The aim here is to find the biaxial strain in the (0001) plane at which TaS2 (R3m) has a volume per atom of 19.3 Å³, to within 0.1 Å³. The runs were done with r2SCAN+rVV10 in VASP 6.6.1. Bear in mind that we can only look at -2, -1, 0, +1 and +2 %, since those are the settings for which runs can be done here.

A first calculation at 0 % yields 19.6 Å³.

The value so far is too high. Since stretching a crystal usually gives it more volume, the next setting to try is -1 %, which gives 19.3 Å³. That is close enough to the target of 19.3 Å³, and the search ends.